# Choosing among antimony-doped crystals that contain tin by their substitution energies

Among 12 antimony-doped crystals that contain tin, we look for one with a substitution energy within 0.04 eV of 0.26 eV. Calculations with PBEsol in the unnamed plane-wave code are run for one candidate at a time. From earlier calculations we know the distance to the site's neighbours of each candidate. These values are collected below.

```
candidate   crystal structure                                                             defect  mean distance to neighbours (Å)
Si2GeSn                 P-6m2                                         Sb-doped, cell of 32 atoms                           2.6188
Si2Sn                      Cm                                         Sb-doped, cell of 36 atoms                           2.6611
ZnCdSn2O6                  R3                                         Sb-doped, cell of 40 atoms                           2.0391
ZrSnSe4                     –                                  Sb-doped, sheet, cell of 36 atoms                           2.7380
GeSn3O8                  C2/m                                         Sb-doped, cell of 48 atoms                           2.0188
Si5Sn3                     P1                                         Sb-doped, cell of 32 atoms                           2.7590
SnO2                     Cmmm  Sb-doped, +1% biaxial strain in the (110) plane, cell of 24 atoms                           2.0494
Si6Ge3Sn2C                 P1                                         Sb-doped, cell of 48 atoms                           2.6431
Si3Sn2                   R-3m                                         Sb-doped, cell of 30 atoms                           2.7172
Sr4SnO6                  R-3c                                         Sb-doped, cell of 44 atoms                           2.1522
Si4Ge3SnC2                 Cm                                         Sb-doped, cell of 30 atoms                           2.5497
Ag4SnBi                 F-43m                                         Sb-doped, cell of 24 atoms                           3.2750
```

The choice is guided by earlier results for antimony-doped crystals that contain tin, in which a larger distance to the site's neighbours mostly comes with a lower substitution energy.

The first candidate is Sb-doped Si4Ge3SnC2, with a substitution energy of 0.84 eV. The value exceeds the target, which points to a crystal with a larger distance to the site's neighbours. Sb-doped Si5Sn3 has 2.7590 Å, and its calculation gives 0.27 eV. No further crystals need to be checked, since this one is within the tolerance of the target.